The task is to find the strain along [110] under uniaxial stress that brings the volume per atom of YPdBi (half-Heusler) to 25.84 Å³, within 0.02 Å³, using PBE in CP2K. Our options for the calculation are 0, +1, +2 and +3 %. Any answer has to be one of these.

Our first run is at 0 %, and it returns 25.72 Å³. So far the result is too low. We know that stretching a crystal usually gives it more volume. That points us to +1 %, which comes out at 25.83 Å³. So we are within the tolerance of the target and can stop here.